This section determines the pressure at which the change in volume per atom of YAlO3 (R32) reaches -1.7 %, within 0.2 %. The answer is obtained from PBEsol calculations in the unnamed plane-wave code. The available runs are restricted to the settings 2, 4, 6 and 8 GPa.

A first calculation at 2 GPa gives -1.1 %.

Because the initial run was made at the extreme setting and its value was too high, the search could continue in one direction only. At 4 GPa the value is -2.1 %.

No available setting reproduces the target of -1.7 % within the tolerance. It lies between the results for the neighbouring settings 2 GPa and 4 GPa, of which 4 GPa is closer, with -2.1 %. Linear interpolation between the two gives about 3.2 GPa.